This part of the work searches over pressure for TiAl6Ru3 (Amm2) until its volume per atom matches 14.3 Å³ to within 0.1 Å³, using SevenNet-l3i5 calculations in SevenNet. For now, the set of settings we can run is limited to 0, 5, 10 and 20 GPa.

First up is the run at 5 GPa, which gives 13.9 Å³. Our current value is too low, and pressure lowers the volume per atom. That tells us which side to search, so the next setting was 0 GPa, giving 14.4 Å³. With that inside the tolerance, we can stop. The search used two runs altogether. For exactly 14.3 Å³, interpolation between the runs gives a setting of about 1.00 GPa.